### Finding the share of Mg replaced by Hf that gives MgB2 (P6/mmm) a wanted shear modulus

Question: at what share of Mg replaced by Hf is the shear modulus of MgB2 (P6/mmm) equal to 251.53 GPa, within 7.00 GPa? Method: PBEsol calculations with VASP. Keep in mind that runs can be done at 0, 33.3, 66.7 and 100 % and nowhere in between.

The search begins at 33.3 %, which gives 155.85 GPa. Too low. To learn which way to move, we run a second time at 100 % and get 253.51 GPa. This is within the tolerance, so the search stops here. Between the runs, exactly 251.53 GPa would lie at about 98.6 %, by interpolation.